Calculations with BLYP in VASP are made for one candidate at a time, to find which of 14 crystals of two elements has a Fermi velocity of 2.554 ×10⁵ m/s within 0.200 ×10⁵ m/s. Prior to these calculations, the structures had been relaxed with PBE.

Each candidate is listed below with its mean atomic mass, known in advance.

| candidate | mean atomic mass (u) |
|---|---|
| GeSn (R-3m) | 95.7 |
| FeNi3 (Fm-3m) | 58.0 |
| CuPt (R-3m) | 129.3 |
| InAg3 (Cu3Au type) | 109.6 |
| TiSn (P-3m1) | 83.3 |
| FeNi3 (Cu3Au type) | 58.0 |
| TiCu (P4/nmm) | 55.7 |
| SiSn (P-3m1) | 73.4 |
| GaBi (P4/nmm) | 139.4 |
| TaSn (P-3m1) | 149.8 |
| AlFe (CsCl type) | 41.4 |
| CrTe (rock salt) | 89.8 |
| TiS (WC type) | 40.0 |
| FeNi3 (I4/mmm) | 58.0 |

The choice is guided by earlier results for crystals of two elements, in which those with a higher mean atomic mass mostly have a higher Fermi velocity.

As the first candidate, GeSn is calculated, and its Fermi velocity comes out as 5.043 ×10⁵ m/s. Since the target has been exceeded, FeNi3 (Fm-3m) is chosen for its lower mean atomic mass of 58.0 u, and it gives 2.566 ×10⁵ m/s. The crystal sought is thus found after two runs.